Finding the share of S replaced by Te that gives AgCSN (R3m) a set band gap

The band gap of AgCSN (R3m) depends on the share of S replaced by Te. We look for the setting that gives 1.66 eV, within 0.02 eV. Each run uses PBEsol+D3(BJ) in Quantum ESPRESSO. All structures are first relaxed with HSE06. Only then do we compute the values. The runs exist for 0, 33.3, 66.7 and 100 %, and for no other settings.

The first run, at 33.3 %, gives 1.98 eV. Too high. To find the direction we need a second point. At 100 % the result is 1.67 eV. This is close enough. We end the search here.